Searching crystals of three elements for a target maximum zone-centre phonon frequency without LO shift

The aim is a maximum zone-centre phonon frequency without LO shift of 539.35 cm⁻¹ (within 20.00 cm⁻¹) among 15 crystals of three elements. PBE+D3(BJ) calculations in SIESTA treat one candidate at a time.

For each candidate, the mean nearest-neighbour distance from earlier calculations is shown below.

\begin{tabular}{lrr}
\hline
candidate & structure & mean nearest-neighbour distance (Å) \\
\hline
Ga2TeSe & P-3m1 & 2.530 \\
Ga2AsP & P3m1 & 2.402 \\
MgCdCl4 & C2/m & 2.554 \\
CdSnO3 & R32 & 2.145 \\
AlIn2Sb3 & I-4m2 & 2.760 \\
Mg7Se6S & Imm2 & 2.544 \\
ZnSnO2 & P4mm & 2.088 \\
AlIn3O6 & R3 & 2.013 \\
AlGaO3 & R-3c & 1.865 \\
Mg2AsCl & R3m & 2.553 \\
Si3SnC4 & Pmm2 & 1.925 \\
Si3PbC4 & Pmm2 & 1.936 \\
Mg3SnO4 & Cmmm & 2.183 \\
ZnCdO2 & Pmc2\_1 & 2.039 \\
In2SbP & P-4m2 & 2.661 \\
\hline
\end{tabular}

Within crystals of three elements, previous results link a larger mean nearest-neighbour distance mostly to a lower maximum zone-centre phonon frequency without LO shift. The next candidate is chosen with this in mind. For AlIn2Sb3, the first candidate, the calculated maximum zone-centre phonon frequency without LO shift is 311.67 cm⁻¹. A smaller mean nearest-neighbour distance is needed, and Ga2AsP (2.402 Å) is calculated next, returning 354.69 cm⁻¹. Since the value is too low, CdSnO3 is tried next, having a smaller mean nearest-neighbour distance of 2.145 Å. It yields 604.85 cm⁻¹. Linear estimation from the latest pair suggests a mean nearest-neighbour distance near 2.212 Å, so Mg3SnO4 (2.183 Å) is next, yielding 550.08 cm⁻¹. With this, the crystal sought is found after four runs.